Which of these 11 crystals that contain carbon has an electron mean free path at 300 K of 1.6 nm, within 0.3 nm? To find out, I calculate the electron mean free path at 300 K for one candidate at a time with PBEsol in the unnamed plane-wave code. We already have the Fermi velocity of each candidate from earlier calculations. I have listed them here:

| candidate | structure | mean Fermi velocity (×10⁵ m/s) |
|---|---|---|
| NbMoSiC | P3m1 | 2.748 |
| ZrTaC2 | P-4m2 | 5.666 |
| ZrTiC | R3m | 3.305 |
| Ti2AsC | R-3m | 2.984 |
| Hf2CN | P-3m1 | 5.504 |
| HfNbCN | P4/mmm | 8.012 |
| VWC2 | P-3m1 | 3.420 |
| Hf2PC | R-3m | 6.970 |
| ZrHfC | R3m | 3.935 |
| VWPC | R3m | 3.520 |
| NbWCN | P3m1 | 3.920 |

In earlier results for crystals that contain carbon, the ones with a higher Fermi velocity were mostly also the ones with a longer electron mean free path at 300 K, and that guided the order of the search.

First came ZrHfC. Its electron mean free path at 300 K came out at 7.2 nm. That is too high, so the next candidate has a lower Fermi velocity: NbMoSiC, with 2.748 ×10⁵ m/s. It gave 1.6 nm. Since that is close enough to 1.6 nm, this crystal is the one the search was meant to find, and the search ends after two runs.